# Search for a target formation energy among crystals of space group Pnma

Which of 11 crystals of space group Pnma has a formation energy of -2.685 eV/atom, within 0.080 eV/atom? The formation energy is calculated for one candidate at a time with PBE+U in VASP.

Earlier calculations give the following volumes per atom for the candidates.

```
candidate   volume per atom (Å³)
MnTlGeO4                   14.49
LuCoO3                     10.05
EuInIr                     23.65
VSO5                       12.37
CrCuF5                     13.67
Gd2Zn2CuRh                 19.51
GdRuSn                     22.20
EuLu2Se4                   26.80
LiCoAsO4                   11.30
GdPd2Ge                    18.94
InTlFeO3                   17.74
```

Earlier results for crystals of space group Pnma show that those with a larger volume per atom mostly have a higher formation energy, which guides the choice of candidates. LiCoAsO4 is taken first and gives -1.818 eV/atom. Too high, so the search turns to a smaller volume per atom, choosing LuCoO3 (10.05 Å³), which gives -2.700 eV/atom. This meets the target of -2.685 eV/atom within the tolerance, so the crystal is the one looked for.